Screening crystals of space group P3 for a desired effective electron mass

The question considered here is which of 9 crystals of space group P3 reaches an effective electron mass of 1.45 mₑ to within 0.05 mₑ. Calculations in VASP with r2SCAN address it, candidate by candidate. Values of the band gap, obtained in earlier calculations, are available for all candidates and are given below.

```
candidate,band gap (eV)
Zn6Te4SeS,1.263
ZrSi2GeO8,5.270
ScGaIn4N6,1.205
Ba2SrSi6N2O12,5.320
TiSi2GeO8,4.816
Cd6Te4SeS,0.859
KNaTeO3,3.865
Tl2SnBiAsS6,1.183
HfSi2GeO8,5.224
```

For crystals of space group P3, previous results suggest that the band gap and the effective electron mass tend to rise together: those with a larger band gap mostly have a larger effective electron mass. This serves as a guide in the present search.

1. Starting with Tl2SnBiAsS6, the calculated effective electron mass is 0.41 mₑ.
2. The result is below the target, which points to a crystal with a larger band gap. For KNaTeO3, with a band gap of 3.865 eV, the value obtained is 1.38 mₑ.
3. Since the result falls short of the target, the next candidate is chosen with a larger band gap. This is TiSi2GeO8, with a band gap of 4.816 eV, and its calculation yields 3.59 mₑ.

After three runs, the search ends without a match. The results so far, read together with the rule that guided the search, place the wanted crystal at a band gap between 3.865 eV and 4.816 eV. However, none of the remaining candidates falls within this interval. The closest result was that of KNaTeO3, at 1.38 mₑ, against a target of 1.45 mₑ.